The aim of this search is to find the strain along the line at right angles to a shortest lattice vector under uniaxial stress at which the minimum direct gap of CdSn3O4 (single layer) reaches 1.711 eV, within 0.007 eV. Each run is a PBEsol calculation in VASP 6.6.1. Only the settings -2, -1, 0, +1 and +2 % can be computed.

The first run, at 0 %, gives 1.748 eV.

The value is too high. Since one run alone does not tell which direction lowers it, a second run follows at +2 %, giving 1.804 eV.

The last two results define a straight line that reaches the target at about -1.3 %. Since the closest setting available is -1 %, the next run uses it and gives 1.709 eV.

That is close enough to the target of 1.711 eV, and the search stops after three runs.